# Tuning the strain normal to the plane of Cs2SnCl6 (Fm-3m) by biaxial strain in the (001) plane

The goal is a strain normal to the plane of -0.5 % for Cs2SnCl6 (Fm-3m), within 0.1 %. We vary the biaxial strain in the (001) plane and calculate with PBEsol in Quantum ESPRESSO 7.5. Calculations are available only at -1.5, -0.75, +0.75 and +1.5 %.

The first run, at -0.75 %, gives 0.8 %.

The value so far is too high. Since a crystal that is stretched in a plane usually gets thinner across it, the next run uses +1.5 %. It gives -1.3 %.

A straight line through the last two points meets the target near +0.64 %. We take +0.75 %, the nearest setting, which gives -0.6 %.

The tolerance is met, and the search ends here.